**Setting the mean nearest-neighbour distance of YCu5 (P6/mmm) by way of the biaxial strain in the (0001) plane**

We look for the biaxial strain in the (0001) plane that brings the mean nearest-neighbour distance of YCu5 (P6/mmm) to 2.5464 Å (tolerance 0.0006 Å), calculating with r2SCAN in VASP. Keep in mind that runs are restricted to -1.5, -1, -0.5 and 0 %.

The search begins at 0 %, with a result of 2.5483 Å. So far the result is too high. We know that stretching a crystal usually moves its atoms apart. That points to -0.5 %, which gives 2.5482 Å.

The last step helped but fell short, so we go on to -1.5 %, which gives 2.5375 Å. Now the target is bracketed by -1.5 % and -0.5 %. A run at -1 % gives 2.5451 Å. Between -1 % and -0.5 % there are no other settings, and the target of 2.5464 Å lies between their results. Neither result is within the tolerance, so no setting fits. The best we have is -1 %, giving 2.5451 Å. A linear estimate places the target near -0.79 %.